At which biaxial strain in the (10-10) plane does Ti2MnNiO6 (R3) reach a band gap of 1.16 eV, within 0.01 eV? I worked this out with r2SCAN calculations in the unnamed plane-wave code. Runs are possible at -3, -2, -1 and 0 % and at no setting in between.

Starting at -1 %, the calculation gave 1.22 eV. Too high, but with only one run I couldn't tell which way to move. A second run at -3 % gave 1.10 eV.

A straight line through the last two runs reaches the target at about -2.0 %. The nearest setting available is -2 %, which gave 1.16 eV. With that, the target of 1.16 eV is met within the tolerance, and the search is done.

In case it helps, the table below has each of these runs, in the order they were made.

\begin{tabular}{lr}
\hline
strain (\%) & band gap (eV) \\
\hline
-1 & 1.22 \\
-3 & 1.10 \\
-2 & 1.16 \\
\hline
\end{tabular}